Finding the pressure at which Al5AuW2 (P4/mmm) reaches a target density

I looked for the pressure that brings the density of Al5AuW2 (P4/mmm) to 9.83 g/cm³, within 0.04 g/cm³, using PET-OMAD-S in UPET and trying one setting after another. The settings open to us are 0, 5, 10 and 15 GPa, and no other values can be run.

To begin with I tried 0 GPa, which gave 9.52 g/cm³. The value so far was too low, and since pressure raises the density, the next setting had to lie on the side that corrects this. I chose 10 GPa, which gave 10.06 g/cm³.

A straight line through the last two runs reaches the target at about 5.7 GPa, and the nearest setting available is 5 GPa, which gave 9.81 g/cm³. Since this lies within the tolerance, the search was complete after three runs.

The runs I mentioned are gathered in the following table, in the same order as I ran them.

| pressure (GPa) | density (g/cm³) |
|---|---|
| 0 | 9.52 |
| 10 | 10.06 |
| 5 | 9.81 |